Which share of Ti replaced by V gives TiN (rock salt) the wanted transverse speed of sound

At what share of Ti replaced by V does the transverse speed of sound of TiN (rock salt) reach 5.315 km/s, within 0.040 km/s? Calculations with r2SCAN in VASP 6.6.1 answer this. Runs are available only at 0, 25, 50 and 100 %.

Starting at 0 % gives a value of 6.068 km/s.

The first run sat at the edge of the available settings. It came out too high. Settings on only one side are left to try. The run with 50 % gives 5.620 km/s.

A linear estimate from the last two runs puts the target near 84 %. The run is made at 100 %, the closest available setting. The result is 5.338 km/s.

That is within the allowed distance from 5.315 km/s. The search is complete.